The mean nearest-neighbour distance of FePt (R-3m) should come to 2.540 Å, within 0.001 Å. The biaxial strain in the (0001) plane that achieves this is sought with PBEsol in the unnamed code. At -3, -2, -1 and 0 % a run is possible, and at no other setting.

Starting at 0 % yields 2.555 Å. So far the result is too high, and stretching a crystal usually moves its atoms apart. That points to -2 %, which gives 2.548 Å. That step moved toward the target, not far enough. A run at -3 % yields 2.540 Å. That is within the tolerance of the target, so the search ends.

Listed here in chronological order are all the runs just described.

| strain (%) | mean nearest-neighbour distance (Å) |
|---|---|
| 0 | 2.555 |
| -2 | 2.548 |
| -3 | 2.540 |